The question is which of 10 crystals that contain tellurium reaches a band gap of 1.1 eV, within 0.1 eV. Each candidate is calculated in turn, with MVS in VASP 6.6.1. Before these calculations, the structures had been relaxed with HSE06. The table gives the known mean atomic mass of each candidate.

<table>
<tr><th>candidate</th><th>structure</th><th>mean atomic mass (u)</th></tr>
<tr><td>Ag2HgSiTe3S</td><td>Cm</td><td>107.4</td></tr>
<tr><td>AlCdSbTe</td><td>R3m</td><td>97.2</td></tr>
<tr><td>NaAlTe2</td><td>I-42d</td><td>76.3</td></tr>
<tr><td>AgTeCN</td><td>R3m</td><td>65.4</td></tr>
<tr><td>Ag2HgSiTe3Se</td><td>Cm</td><td>113.3</td></tr>
<tr><td>AlAgTe2</td><td>I-42d</td><td>97.5</td></tr>
<tr><td>Zn2GaCuTe4</td><td>I-42m</td><td>96.8</td></tr>
<tr><td>Zn2TeSe</td><td>P-4m2</td><td>84.3</td></tr>
<tr><td>AlAuTe2</td><td>I-42d</td><td>119.8</td></tr>
<tr><td>Ag2HgSiTe3O</td><td>Cm</td><td>105.4</td></tr>
</table>

Earlier results for crystals that contain tellurium show a trend. Those with a higher mean atomic mass mostly have a smaller band gap. This guides the choice of candidates.

1. Run 1 is for Ag2HgSiTe3S. It gives 1.4 eV.
2. Above the target. Next candidate: Ag2HgSiTe3Se, with a higher mean atomic mass of 113.3 u. Result: 1.2 eV.

It meets the target of 1.1 eV within the tolerance. The search stops after two runs.